The question is which of 13 crystals of space group P-6m2 reaches a density of states near the Fermi level of 0.53 states/eV per atom, with a tolerance of 0.03 states/eV per atom. SCAN calculations in VASP 6.6.1 test one candidate at a time. Geometries come from a prior relaxation with r2SCAN. The known mean atomic masses of the candidates are listed below.

| candidate | mean atomic mass (u) |
|---|---|
| TaPt6Mo | 180.92 |
| TaRh6Mo | 111.80 |
| In2CdGeO6 | 51.07 |
| VPt4Ge | 150.65 |
| HfRuWC | 118.85 |
| Ga2CdSnO6 | 46.66 |
| ZrMoN2 | 53.80 |
| Zr2Ta2VN5 | 66.53 |
| W4MoN5 | 90.13 |
| Zr3W2N5 | 71.14 |
| Zn3InAs2P | 70.25 |
| InCo4Bi | 93.26 |
| Ta2Nb2VN5 | 66.87 |

Earlier results for crystals of space group P-6m2 show that those with a higher mean atomic mass mostly have a higher density of states near the Fermi level, and this guides the choice.

In2CdGeO6 comes first. Its density of states near the Fermi level is 0.08 states/eV per atom.

Since the value is too low, TaRh6Mo follows, with its higher mean atomic mass of 111.80 u. The result is 0.65 states/eV per atom.

By a straight line through the last two results, the target lies at a mean atomic mass of roughly 99.01 u. Next is InCo4Bi (93.26 u), with a result of 1.18 states/eV per atom.

Against expectation, the value for InCo4Bi moves off target. Other factors besides mean atomic mass play a part, and the search goes on. Since the value is too high, ZrMoN2 follows, with its lower mean atomic mass of 53.80 u. The result is 0.36 states/eV per atom.

A linear estimate puts the target near a mean atomic mass of 61.98 u, so Zr2Ta2VN5, the nearest remaining at 66.53 u, comes next. The result is 0.40 states/eV per atom.

That lies below the target. Choosing a higher mean atomic mass leads to W4MoN5, at 90.13 u, which gives 0.51 states/eV per atom.

Its result matches the target of 0.53 states/eV per atom within the tolerance, and the search stops after six runs.